We want the strain along [0001] under uniaxial stress that brings the minimum direct gap of Y2ScAlO6 (R-3) to 4.194 eV, to within 0.020 eV. Calculations with LDA in CP2K 2026.2 are used to find it. Runs are limited to -1.6, -0.8, 0, +0.8 and +1.6 %, and no other setting can be chosen.

Our first setting is 0 %. The result is 4.369 eV.

The result lies above the target. A second run at -1.6 % is needed to find the direction, and it gives 4.199 eV.

That is close enough to 4.194 eV to fall within the tolerance, and the search stops after two runs.